Aim of these runs: find the strain along [100] under uniaxial stress at which the density of Ba2ZrTiO6 (P4mm) comes to 6.294 g/cm³ within 0.006 g/cm³. Method: LDA, program: the unnamed code. The settings available to me are -2, -1, 0, +1 and +2 %, and no others.

Run 1, at 0 %, gives 6.356 g/cm³. The value so far is too high. Since stretching a crystal usually lowers its density, I moved to +2 %, which gives 6.298 g/cm³. Close enough to 6.294 g/cm³. I stop the search after two runs.